### Matching a target band gap within a set of crystals that contain aluminium

The 12 candidates are crystals that contain aluminium, and the aim is a band gap of 4.709 eV within 0.200 eV. Calculations use HSE06@PBE in GPAW, one candidate per run. The geometries used here come from an earlier relaxation with PBEsol.

The candidates, with their known mean atomic mass:

| candidate | structure | mean atomic mass (u) |
|---|---|---|
| SrHfAl2O6 | R32 | 41.61 |
| Al3Ga2Sb5 | C2 | 82.92 |
| AlAsN2O | Cc | 29.18 |
| AlGa6InN8 | Cm | 42.01 |
| Al7GaN8 | P4/mmm | 23.17 |
| AlInS3 | Cm | 47.60 |
| Al6Sb3As2P | P31m | 59.00 |
| Al2In2AsP3 | Pm | 56.43 |
| Mg2Al3InO8 | Cm | 26.60 |
| Al2Ga3InN6 | R3 | 38.50 |
| Al3In2Sb2As3 | Cm | 77.89 |
| LuAl2GaO6 | C2/m | 39.47 |

Among crystals that contain aluminium, a higher mean atomic mass has mostly gone with a smaller band gap in earlier results. The choice is guided by this.

The first candidate is Al6Sb3As2P, with a band gap of 0.939 eV. Since the last value falls short of the target, a candidate with a lower mean atomic mass is chosen. Mg2Al3InO8 (26.60 u) gives 4.703 eV. This crystal is the one sought, and the search ends.